Which of 14 sheets that contain tungsten has an electron affinity of 4.138 eV, within 0.100 eV? The electron affinity is calculated with rev-vdW-DF2 in VASP 6.6.1, one candidate at a time.

Each candidate's mean nearest-neighbour distance, known from earlier calculations, is shown in the table.

| candidate | form | mean nearest-neighbour distance (Å) |
|---|---|---|
| WMoSe3S | 2 layers | 2.476 |
| WSeS | single layer | 2.455 |
| WBr2O2 | 2 layers | 2.086 |
| Cu2WS4 | single layer | 2.266 |
| WTeS | 2 layers | 2.534 |
| WS2 | turned 180°, S over W | 2.416 |
| WTe2 | turned 180°, Te over W | 2.735 |
| W2TeSe3 | 2 layers | 2.575 |
| CrWO6 | single layer | 1.721 |
| W3Se4S2 | single layer | 2.469 |
| WMoTe4 | single layer | 2.730 |
| W2TeS3 | 2 layers | 2.464 |
| WMoS4 | 2 layers | 2.410 |
| W2SeS3 | 2 layers | 2.435 |

Among sheets that contain tungsten, earlier results show that a larger mean nearest-neighbour distance mostly goes with a smaller electron affinity, and the choice follows this.

For W2SeS3, the first candidate, the electron affinity is 3.868 eV. With the value too low, WMoS4 is tried next for its smaller mean nearest-neighbour distance of 2.410 Å. Result: 4.387 eV. Above target, so the search moves to a larger mean nearest-neighbour distance: WS2 at 2.416 Å gives 4.136 eV. The search ends here, after three runs: this crystal meets the target, 4.138 eV.